## Which biaxial strain in the (0001) plane gives the target band gap in PtSnS4 (P-3m1)

At which biaxial strain in the (0001) plane does the band gap of PtSnS4 (P-3m1) reach 0.66 eV, to within 0.02 eV? Calculations with PBE+D3(BJ) in GPAW 26.7.0 answer this. No setting other than -1, 0, +1 and +2 % can be run.

The search begins at 0 %, which gives 0.56 eV. The value is below the target. With only one run the direction is unclear, so +1 % is tried next, giving 0.44 eV. A straight line through the last two runs reaches the target at about −0.8 %. The nearest available setting, −1 %, gives 0.67 eV. That meets the target of 0.66 eV within the tolerance, so no further runs are needed.